In this exercise we look for the shear strain between [010] and [100] at which TaNb2P3 (Imm2) has a mean nearest-neighbour distance of 2.5431 Å, within 0.0004 Å. The calculations are done with PET-OMat-S in UPET. Only the settings 0, +0.75, +1.5 and +2.25 % are open to calculation, so the search proceeds over this list alone.

Starting at +1.5 %, we find 2.5364 Å. We are below the target and do not yet know the direction to move in, so we calculate at 0 % as well and get 2.5432 Å. This falls within the tolerance, and with it the search ends after two runs in all.